The task is to find the share of Te replaced by Se at which ScTe (P6_3/mmc) has a volume per atom of 21.15 Å³, within 0.30 Å³. Each trial is an r2SCAN calculation in VASP 6.6.1. It should be borne in mind that the computations are limited to 0, 25, 62.5, 87.5 and 100 %.

A first calculation at 62.5 % yields 22.42 Å³. Since the result is too high and its trend is not yet known, a second calculation is carried out at 25 %, giving 24.35 Å³. A linear estimate from the last two runs puts the target at roughly 87 %. The nearest setting we can use is 87.5 %, and there the result is 21.16 Å³. That result is close enough to the target of 21.15 Å³, and the search ends after three runs.